Search log for RuSn2 (I4/mcm): which biaxial strain in the (100) plane gives an in-plane stress of −4.5 GPa, with a tolerance of 0.4 GPa? Each point is a PBEsol calculation in VASP. Runs can be done at -1.6, -0.8, +0.8 and +1.6 % only.

The search starts at +1.6 %, which gives 3.6 GPa. With the value too high and the fact that more stretching needs more tensile stress, −0.8 % is the next setting to run. It yields −2.1 GPa.

The target should fall at about −1.81 %, going by a straight line through the last two runs. −1.6 % is the nearest available choice and gives −4.3 GPa. Done after three runs: −1.6 % gives −4.3 GPa, close enough to −4.5 GPa.